## Setting the volume per atom of Ca2FeCuO4 (P4/mmm) through the biaxial strain in the (001) plane

The task was to find, by calculation with PBE+rVV10L in VASP 6.6.1, the biaxial strain in the (001) plane at which Ca2FeCuO4 (P4/mmm) has a volume per atom of 12.26 Å³ within 0.04 Å³. Keep in mind that we can run it at 0, +1.2, +2.4 and +3.6 %, and at no other setting.

I started at +2.4 %, which gave 12.52 Å³. Up to now the value is too high. It is known that stretching a crystal usually gives it more volume. Following that, the search moves on to 0 %, where the result is 12.05 Å³. A straight line through the last two runs reaches the target at about +1.1 %. The nearest setting available is +1.2 %, which gave 12.28 Å³. This result is close enough to 12.26 Å³, so no further runs are needed. The search took three runs in total.